I want the biaxial strain in the (001) plane at which TiO2 (P4_2/mnm) has a volume per atom of 10.852 Å³, to within 0.010 Å³. The runs are PET-OMat-S calculations in UPET. My calculations are restricted to -1, -0.5, 0, +0.5 and +1 %, so the answer has to come from those runs.

At 0 % the first run gives 10.702 Å³. Stretching a crystal usually gives it more volume. With the current value too low, that points me to +1 %, and the run there gives 10.850 Å³. The result matches the target of 10.852 Å³ closely enough, so I end the search.